**Finding the biaxial strain in the (001) plane at which RuAs2 (Pnnm) reaches a target mean nearest-neighbour distance**

The mean nearest-neighbour distance of RuAs2 (Pnnm) depends on the biaxial strain in the (001) plane. Runs with PBEsol in Quantum ESPRESSO 7.5 are used to find where it comes to 2.4796 Å, within 0.0030 Å. Runs can only be done at -1, 0, +1 and +2 %. Nothing in between is available.

A first run at +1 % gives a value of 2.4571 Å.

So far the result is too low. It is known that stretching a crystal usually moves its atoms apart. This points to +2 % as the next setting, and it gives 2.4808 Å.

This meets the tolerance, which ends the search after two runs.

Linear interpolation between the runs places an exact 2.4796 Å near +1.95 %.